Goal: find the pressure at which SrCaTi2O6 (P4/mmm) has a lattice parameter c of 7.74 Å, within 0.01 Å. We use rigid-ion Morse calculations in LAMMPS. The data set covers 0, 2.5, 5 and 7.5 GPa and no other settings.

The first run, at 0 GPa, gives 7.78 Å. The value so far is too high. Since pressure usually shortens the lattice parameters, the next run uses 5 GPa. It gives 7.70 Å. Drawing a straight line through the last two results puts the target near 2.5 GPa. The closest setting we can use is 2.5 GPa. The result is 7.74 Å. This matches the target of 7.74 Å within the tolerance. The search stops after three runs.

The table below lists all runs described above, in the order they were made.

| pressure (GPa) | c (Å) |
|---|---|
| 0 | 7.78 |
| 5 | 7.70 |
| 2.5 | 7.74 |